Adjustment of biaxial strain in the (0001) plane to reach a set minimum direct gap for MgI2 (CdI2 type)

For MgI2 (CdI2 type), the biaxial strain in the (0001) plane giving a minimum direct gap of 3.59 eV, to within 0.02 eV, was sought through a series of calculations with PBE+D3(BJ) in GPAW. Only the settings -1.2, 0, +1.2 and +2.4 % were open to calculation.

Starting at 0 %, the calculation returned 3.77 eV. Because the value was too high and the direction of change was not yet known, −1.2 % was tried next, with a result of 3.86 eV.

A straight line through the last two runs reached the target at about +2.4 %. The nearest available setting, +2.4 %, gave 3.41 eV. A linear estimate from the last two runs gave about +1.0 %, and the calculation was therefore made at +1.2 %, the nearest setting, yielding 3.59 eV. This lay within the tolerance, and no further settings were tried.